At which biaxial strain in the (0001) plane does the extinction coefficient at 589 nm of P (R-3m) come to 3.935, within 0.020? We answer this with r2SCAN+D3(BJ) runs in VASP 6.6.1. The setup allows runs at -3, -2, -1 and 0 % and at no other settings.

We start at -1 % and get 3.886. Too low so far, and the direction is unclear from a single run. We add a run at 0 %: 3.944. That is within the tolerance. The search takes two runs in total.